### Finding the pressure that gives AlB7P2N6 (Pm) a chosen lattice parameter c

We want to know the pressure at which AlB7P2N6 (Pm) has a lattice parameter c of 16.2644 Å, to within 0.0900 Å. The runs below were done with GFN1-xTB in tblite. Keep in mind that runs exist for 0, 0.5, 1 and 1.5 GPa only.

We start at 0 GPa, which gives 17.1775 Å. We know that pressure usually shortens the lattice parameters. With the value too high, the next run uses 1 GPa and gives 15.5949 Å.

A straight line through the two latest points meets the target at roughly 0.58 GPa, so the next run is at the nearest available setting, 0.5 GPa. It yields 16.2347 Å. Since this is within the tolerance, the search is complete.